Calculations with SevenNet-0 in SevenNet were used to find the thickness of a film with (11-20) faces that brings the surface energy of AlGaPN (P3m1) to 0.423 J/m² within 0.007 J/m². The computed settings are restricted to 5.3, 7.1, 8.9 and 10.6 Å.

The initial calculation at 10.6 Å yields 0.383 J/m². An end setting was used first and its value is too low. Only one side is left to search, and 8.9 Å comes next, with 0.408 J/m². The previous change moved the value toward the target without reaching it. Continuing in the same direction, the run at 7.1 Å gives 0.425 J/m². This is within the tolerance, and the search ends after three runs.

The runs described above are listed below in the order in which they were performed.

```
thickness (Å)	surface energy (J/m²)
10.6	0.383
8.9	0.408
7.1	0.425
```